In this section I try to find which of 10 crystals with the wurtzite structure has a lattice parameter c of 6.764 Å to within 0.080 Å, calculating the lattice parameter c of one candidate after another with revTPSS in VASP 6.6.1.

For each candidate, the mean atomic mass is already known, as shown in the table below.

\begin{tabular}{lr}
\hline
candidate & mean atomic mass (u) \\
\hline
GaN & 41.9 \\
CuSe & 71.3 \\
SiSn & 73.4 \\
InAs & 94.9 \\
CdSe & 95.7 \\
BeSe & 44.0 \\
InP & 72.9 \\
NbN & 53.5 \\
CdS & 72.2 \\
SiC & 20.0 \\
\hline
\end{tabular}

Since earlier results for crystals with the wurtzite structure show that a higher mean atomic mass generally comes with a larger lattice parameter c, this was used as a guide in the search. I started with InP, and its lattice parameter c comes out as 6.852 Å. This is too high, so the next candidate should have a lower mean atomic mass: CuSe, with a mean atomic mass of 71.3 u, which gives 6.648 Å. As this is too low, a crystal with a higher mean atomic mass was needed, so CdS (mean atomic mass of 72.2 u) came next and gave 6.780 Å. That is within the tolerance, which identifies this crystal as the one being searched for.